We look for a crystal with a maximum zone-centre phonon frequency without LO shift of 757 cm⁻¹, within 30 cm⁻¹. There are 8 crystals that contain tin to choose from. Each candidate is calculated on its own, with r2SCAN in the unnamed plane-wave code. For each candidate, the mean nearest-neighbour distance is known from earlier work. Here are the values.

\begin{tabular}{lr}
\hline
candidate & mean nearest-neighbour distance (Å) \\
\hline
Si3SnO8 (C2/m) & 1.80 \\
Ag5Sn (C2) & 2.93 \\
Si3Sn (R3m) & 2.42 \\
CdCu2SnSe4 (I-42m) & 2.47 \\
HfSnO4 (Pmma) & 1.97 \\
Sr2HfSnO6 (Fm-3m) & 2.21 \\
Cu2ZnSnS4 (P-42c) & 2.32 \\
ThPdSn (half-Heusler) & 2.94 \\
\hline
\end{tabular}

For crystals that contain tin, earlier results show that a larger mean nearest-neighbour distance mostly goes with a lower maximum zone-centre phonon frequency without LO shift. We use this to pick the next candidate.

Candidate 1 is HfSnO4. We get a maximum zone-centre phonon frequency without LO shift of 965 cm⁻¹. The result is too high, so we go to a larger mean nearest-neighbour distance. The next candidate is Cu2ZnSnS4 (mean nearest-neighbour distance 2.32 Å). We get 357 cm⁻¹. A linear estimate from the last two results gives a mean nearest-neighbour distance of about 2.09 Å. Among the crystals left, Sr2HfSnO6 is nearest, at 2.21 Å. It gives 852 cm⁻¹. Result of the search: none. The wanted crystal should have a mean nearest-neighbour distance above 2.21 Å and below 2.32 Å. This follows from the search rule and the results so far. But no candidate we have not yet tried is in that range. The closest we got was 852 cm⁻¹, for Sr2HfSnO6.